The task is to find which of 13 crystals that contain hafnium has a volume per atom of 18.327 Å³, give or take 0.300 Å³. Each candidate is calculated in turn with r2SCAN, using GPAW. Each candidate comes with a known mean atomic mass, as listed here.

```json
[
  {"candidate": "HfNbCr2Mo4", "structure": "P4/mmm", "mean atomic mass (u)": 94.9},
  {"candidate": "Hf3Ti2Ga3", "structure": "P6_3/mcm", "mean atomic mass (u)": 105.0},
  {"candidate": "Hf2TaNbSi4", "structure": "Pmmm", "mean atomic mass (u)": 92.9},
  {"candidate": "ZrHf4NbN6", "structure": "P3m1", "mean atomic mass (u)": 81.8},
  {"candidate": "HfAlCN", "structure": "R3m", "mean atomic mass (u)": 57.9},
  {"candidate": "HfAlNi", "structure": "P-62m", "mean atomic mass (u)": 88.1},
  {"candidate": "ZrHfN2", "structure": "P-6m2", "mean atomic mass (u)": 74.4},
  {"candidate": "HfO2", "structure": "P4_2/mnm", "mean atomic mass (u)": 70.2},
  {"candidate": "Hf3SnC2", "structure": "P-3m1", "mean atomic mass (u)": 113.0},
  {"candidate": "ZrHfTi2Mo2N6", "structure": "Pm", "mean atomic mass (u)": 53.4},
  {"candidate": "HfTa2SiC4", "structure": "P3m1", "mean atomic mass (u)": 77.1},
  {"candidate": "HfNi2", "structure": "cubic Laves", "mean atomic mass (u)": 98.6},
  {"candidate": "Hf2TaVSi4", "structure": "Pmmm", "mean atomic mass (u)": 87.7}
]
```

Earlier results for crystals that contain hafnium show that those with a higher mean atomic mass mostly have a larger volume per atom as well. This trend guides the choice among the candidates.

1. For HfNi2, tried first, the volume per atom is 13.514 Å³.
2. The result is below the target. Turning to a crystal with a higher mean atomic mass, we pick Hf3SnC2 (113.0 u) and get 18.332 Å³.

With this, the target of 18.327 Å³ is met within the tolerance, and the search among the crystals is over.